Which of 11 crystals of three elements has a minimum direct gap of 0.9 eV, within 0.1 eV? To answer this, the minimum direct gap is computed for each candidate in turn, with r2SCAN+rVV10 in VASP. These calculations used structures relaxed in advance with PBEsol.

The table below lists each candidate together with its mean atomic mass, which is already known.

```
candidate  structure  mean atomic mass (u)
Zn4HgTe5         R3m                110.01
Zn2TeSe        P-4m2                 84.33
CaZn2P2        P-3m1                 46.56
GaInSe2       Pmn2_1                 85.62
GaAlP2           R3m                 39.66
SrWO4         I4_1/a                 55.91
In3As2P         P3m1                 87.55
In2IBr          Amm2                109.11
Zr4HfO10        R-3m                 46.89
YNbO4           C2/c                 40.97
Rb2Pt3S4        Fmmm                 98.27
```

Among crystals of three elements, earlier calculations indicate that those with a higher mean atomic mass generally have a smaller minimum direct gap, and the selection was made on this basis.

1. The first calculation, for In2IBr, yields a minimum direct gap of 1.2 eV.
2. To lower the result, a candidate with a higher mean atomic mass is selected: Zn4HgTe5 (110.01 u), giving 0.9 eV.

As the result lies within the tolerance, the search ended with this crystal.